# Search over strain along a shortest lattice vector under uniaxial stress for a target electron affinity of ScBiTe2Se (single layer)

The aim is to find the strain along a shortest lattice vector under uniaxial stress at which ScBiTe2Se (single layer) has an electron affinity of 4.552 eV to within 0.008 eV. Each run is an HSEsol calculation in VASP. Before these calculations, the structures were relaxed with PBEsol. Runs are restricted to 0, +1.2, +2.4 and +4.8 %, with no intermediate settings possible.

The search begins at 0 %, with a result of 4.502 eV.
Too low a value from the first run, made at the outermost setting, leaves one side to search. Running +2.4 % next yields 4.572 eV.
A straight line through the last two runs reaches the target at about +1.7 %. The nearest available setting is +1.2 %, which gives 4.534 eV.
The search ends without a match. The results at +1.2 % and +2.4 %, which are neighbours among the available settings, bracket 4.552 eV, yet both fall outside the tolerance. +1.2 % comes closest, at 4.534 eV. Linear interpolation puts the target near +1.8 %.